Which of 11 crystals of space group C2/c has a band gap of 3.58 eV, within 0.20 eV? The band gap is calculated for one candidate at a time with SCAN in VASP 6.6.1. All structures are those obtained by prior relaxation with PBEsol.

The candidates, with their known mean atomic mass:

```json
[
  {"candidate": "HfTi2N3", "mean atomic mass (u)": 52.71},
  {"candidate": "AlAuO3", "mean atomic mass (u)": 54.39},
  {"candidate": "NaVO3", "mean atomic mass (u)": 24.39},
  {"candidate": "Zn2Te3O8", "mean atomic mass (u)": 49.35},
  {"candidate": "Sr2ScBiO6", "mean atomic mass (u)": 52.52},
  {"candidate": "ZrHf3O8", "mean atomic mass (u)": 62.89},
  {"candidate": "Cd2P3I", "mean atomic mass (u)": 74.11},
  {"candidate": "Zr2CN", "mean atomic mass (u)": 52.12},
  {"candidate": "SbSe2", "mean atomic mass (u)": 93.23},
  {"candidate": "Y2ZrO5", "mean atomic mass (u)": 43.63},
  {"candidate": "NaScSi2O6", "mean atomic mass (u)": 22.01}
]
```

Among crystals of space group C2/c, a higher mean atomic mass has mostly gone with a smaller band gap in earlier results. The choice of candidates follows this rule.

The first calculation, of NaScSi2O6, yields 5.74 eV. To lower the result, Y2ZrO5, with a higher mean atomic mass of 43.63 u, is calculated next: 4.83 eV. A straight line through the last two results puts the target at a mean atomic mass of about 73.33 u. Of those left, Cd2P3I comes nearest (74.11 u) and gives 1.47 eV. The last two results, joined by a straight line, point to a mean atomic mass near 54.97 u. Among those left, AlAuO3 at 54.39 u is closest, and it gives 1.77 eV. Since the value is too low, Zn2Te3O8 follows, with its lower mean atomic mass of 49.35 u. The result is 3.60 eV. This crystal meets the criterion, and the search concludes after five runs.